Searching crystals that contain tin for a target density

Among 16 crystals that contain tin, the search looks for a density of 9.0 g/cm³, within 0.3 g/cm³. Each candidate receives its own calculation with MS2 in VASP. The candidates and their known mean atomic masses are as follows.

| candidate | structure | mean atomic mass (u) |
|---|---|---|
| Li2MgSn | Heusler | 39.22 |
| BaCaSn2O6 | P4/mmm | 51.08 |
| Ta3Sn | Pm-3n | 165.39 |
| Si7GeSn2 | Imm2 | 50.66 |
| SiGe2SnO8 | C2/m | 35.00 |
| SnPbF4 | P4/mmm | 66.98 |
| InAg6Sn | Fm-3m | 110.09 |
| Si3Ge3Sn4 | Imm2 | 77.70 |
| ZrPdSn | half-Heusler | 105.45 |
| Si3Sn4C | P3m1 | 71.39 |
| HfSnO4 | I4_1/a | 60.20 |
| InPd6Sn | Fm-3m | 109.01 |
| GeSnO3 | cubic perovskite | 47.87 |
| Nb3Sn | Pm-3n | 99.36 |
| SiSn | zinc blende | 73.40 |
| SnO2 | C222_1 | 50.24 |

The search relies on a trend from earlier results for crystals that contain tin: where the mean atomic mass is higher, the density is mostly higher as well.

1. Starting with InAg6Sn, the search obtains 10.2 g/cm³.
2. Since the value lies above the target, the search picks Nb3Sn, whose mean atomic mass of 99.36 u is lower. It gives 9.0 g/cm³.

This crystal meets the target of 9.0 g/cm³, so no further candidate follows.